Tuning the maximum atomic spin moment of CdFe4PbB4 (Cmmm) by pressure

We searched for the pressure that brought the maximum atomic spin moment of CdFe4PbB4 (Cmmm) to 1.069 μB, to within 0.010 μB, using PBE calculations in GPAW 26.7.0. Only a fixed set of settings was available for the simulations: 0, 4, 8 and 16 GPa.

At 0 GPa, the starting point, the result was 1.157 μB.

The first run had used the setting at one end of the range, and its value came out too high. That left only settings on one side, so the next run used 8 GPa, which gave 1.103 μB.

Drawing a straight line through the two latest results suggested about 13.0 GPa. The nearest setting, 16 GPa, gave 1.045 μB.

Neither of the two neighbouring settings, 8 GPa and 16 GPa, gave a result within the tolerance, even though 1.069 μB lay between their values. The best of them was 16 GPa, with 1.045 μB. A straight line between the two results met the target at roughly 12.7 GPa.